For WMo3S8 (P-6m2), which strain along [11-20] under uniaxial stress gives a minimum direct gap of 1.527 eV? Within 0.007 eV is close enough. Calculations with LDA in PySCF 2.15.1 will tell. Before these calculations, each crystal structure had been relaxed with PBE+D3(BJ). Only a fixed set of settings is allowed: -1.5, -0.75, 0, +0.75 and +1.5 %.

We start at 0 %. The result is 1.547 eV.

That is too high. A second point is needed to see the trend. At +0.75 % the value is 1.510 eV. Here no setting is good enough. The target, 1.527 eV, lies between the results for 0 % and +0.75 %, which are neighbours. Both are outside the tolerance. Of the two, +0.75 % comes closest with 1.510 eV. Interpolating linearly, the target would be reached at about +0.41 %.